## The minimum direct gap of crystals that contain chlorine and a search for a target value

We have 11 crystals that contain chlorine to choose from. We want one with a minimum direct gap of 2.85 eV, give or take 0.20 eV. Each candidate is calculated in turn with r2SCAN in VASP. The crystal structures were relaxed beforehand with a different method, PBE+D3(BJ).

The table below gives the known mean atomic mass of each candidate.

| candidate | mean atomic mass (u) |
|---|---|
| ZrHfCl8 (P-1) | 55.3 |
| AlCl3 (C2/m) | 33.3 |
| AlCuBr2Cl2 (Cm) | 53.5 |
| AlAuBr2Cl2 (Cm) | 75.8 |
| Zn2NCl (P3m1) | 45.1 |
| CaCdCl4 (C2/m) | 49.0 |
| BiSCl (Pnma) | 92.2 |
| HfTiCl8 (P2) | 51.0 |
| HgH4C4N2Cl2 (C2/m) | 27.0 |
| CaCl2 (R-3m) | 37.0 |
| Na2La2SbCl5 (I4/mmm) | 62.3 |

To choose, we use what earlier results show for crystals that contain chlorine. Those with a higher mean atomic mass mostly have a smaller minimum direct gap.

We start with AlAuBr2Cl2. The result is 1.76 eV.

Too low. The next candidate should have a lower mean atomic mass. We choose Na2La2SbCl5, whose mean atomic mass is 62.3 u, and get 0.24 eV.

Na2La2SbCl5 moved us away from the target. The mean atomic mass alone does not decide the result. The search continues. We are below the target. So we look for a lower mean atomic mass. CaCl2, at 37.0 u, gives 6.20 eV.

A linear estimate through the last two points gives a mean atomic mass of about 51.2 u. Among the remaining crystals, HfTiCl8 is nearest (51.0 u). We get 2.73 eV.

This is the crystal we were looking for.